# Searching films with (100) faces that contain arsenic for a chosen ionisation energy

The aim is to find, among 10 films with (100) faces that contain arsenic, a crystal with an ionisation energy of 4.774 eV, allowing 0.030 eV. Calculations with r2SCAN in VASP 6.6.1 are done for one candidate after another. For each candidate, the table below lists the mean nearest-neighbour distance obtained in earlier calculations.

| candidate | crystal structure | film | mean nearest-neighbour distance (Å) |
|---|---|---|---|
| AlIn2As3(100) | I-4m2 | 6.3 Å | 2.549 |
| Al2InSbAs2(100) | Imm2 | 10.5 Å | 2.514 |
| Al3As2P(100) | I-4m2 | 6.0 Å | 2.391 |
| B3Sb2As(100) | Imm2 | 7.2 Å | 2.107 |
| Ga3Sb2As(100) | I-4m2 | 6.3 Å | 2.557 |
| Ga5As4P(100) | Imm2 | 6.0 Å | 2.403 |
| In5Sb2As3(100) | I-4m2 | 6.7 Å | 2.702 |
| Al2GaAs3(100) | Imm2 | 12.1 Å | 2.437 |
| AlInAsP(100) | Pmn2_1 | 10.2 Å | 2.414 |
| Al2AsP(100) | Pmn2_1 | 7.9 Å | 2.349 |

Among films with (100) faces that contain arsenic, a larger mean nearest-neighbour distance has mostly gone together with a lower ionisation energy in earlier results, and the search makes use of this.

For B3Sb2As(100), the first candidate, the calculated ionisation energy is 5.124 eV. Since the value is too high, we move to a crystal with a larger mean nearest-neighbour distance, namely Al2AsP(100) at 2.349 Å. Its result is 5.938 eV. The value for Al2AsP(100) went away from the target rather than toward it. Clearly the mean nearest-neighbour distance is not the whole story, and the search continues. As the value is too high, the next candidate should have a larger mean nearest-neighbour distance. For In5Sb2As3(100), with 2.702 Å, the calculation gives 4.792 eV. That crystal meets the target within the tolerance, so the search concludes here, having taken three runs.